The aim is to find, among 14 point defects in crystals that contain indium, a crystal whose maximum gap near the Fermi level is 1.69 eV to within 0.03 eV. Candidates were calculated one after another using r2SCAN+D3(BJ) in VASP. The table below gives, for each candidate, the distance to the site's neighbours obtained in earlier calculations.

| candidate | crystal structure | defect | mean distance to neighbours (Å) |
|---|---|---|---|
| Ga2In2Te3S | P3m1 | 25% Mg | 2.551 |
| Ga4In2Se3S3 | Cm | 8.33% Si | 2.332 |
| GaIn3TeSe3 | P3m1 | Sb-doped, cell of 32 atoms | 2.633 |
| GaInTeSe | R3m | Sb-doped, cell of 28 atoms | 2.611 |
| In6Te3Se2S | P3m1 | 5.56% Cd | 2.785 |
| In2SeS | Pm | Sb-doped, cell of 32 atoms | 2.761 |
| GaIn3Se4 | P3m1 | 8.33% Si | 2.420 |
| GaIn2AsP2 | P3m1 | Pb-doped, cell of 36 atoms | 2.690 |
| In2O3 | Pbcn | 12.5% Ga | 2.042 |
| Ga3InTe2Se2 | P3m1 | As-doped, cell of 32 atoms | 2.457 |
| InSe | R3m | Br-doped, cell of 28 atoms | 2.837 |
| Ga3InS4 | P3m1 | P-doped, cell of 32 atoms | 2.306 |
| Ga3InSe3S | P3m1 | Si-doped, cell of 32 atoms | 2.312 |
| Ga2In2Se3S | P3m1 | Mn-doped, cell of 32 atoms | 2.460 |

Within point defects in crystals that contain indium, the distance to the site's neighbours and the maximum gap near the Fermi level have mostly moved in opposite directions in earlier results, those with a larger distance to the site's neighbours having a smaller maximum gap near the Fermi level. The next candidate is chosen accordingly. For Ga2In2Te3S with 25% Mg, the first candidate, the calculated maximum gap near the Fermi level is 0.40 eV. To raise the result, a candidate with a smaller distance to the site's neighbours is needed. In2O3 with 12.5% Ga, at 2.042 Å, gives 1.69 eV. The result falls within the tolerance, so this crystal is the one that was looked for, and the search ends after two runs.